Among 12 crystals that contain indium, a crystal with a band gap of 0.86 eV ± 0.03 eV is sought. Candidates are calculated one by one with PBEsol+D3(BJ) in SIESTA. All structures had been relaxed with r2SCAN+D3(BJ) before these calculations.

Candidates and their known mean atomic mass:

```
candidate   structure  mean atomic mass (u)
InBi3S6           R3m                    93
In2SeS             Cm                    85
GaInS3         Cmc2_1                    56
In4TeSe2S        P3m1                    97
In4Se3S            Pm                    91
GaIn3Se2S2        R3m                    80
AlIn7Se8           Cm                    91
InSe         P6_3/mmc                    97
GaInSe2         P-6m2                    86
Al3InSe4           Cm                    64
Ga7InSe7S        P3m1                    74
Al5In3Se8          Cm                    69
```

Trend for crystals that contain indium from earlier results: higher mean atomic mass, mostly smaller band gap. The search follows this trend. Starting with AlIn7Se8 gives 0.53 eV. Below target, so the next choice is GaIn3Se2S2, with a lower mean atomic mass of 80 u. It yields 0.50 eV. The rule fails for GaIn3Se2S2, whose result is further from the target. The mean atomic mass is not all that counts. Since the result falls short of the target, the search turns to Al5In3Se8, whose mean atomic mass is lower, at 69 u. Its result is 1.11 eV. From the last two results, a linear estimate places the target at a mean atomic mass of about 74 u. The candidate nearest to this is Ga7InSe7S, with a mean atomic mass of 74 u. It gives 0.87 eV. With a deviation from 0.86 eV inside the tolerance, this crystal is the one sought.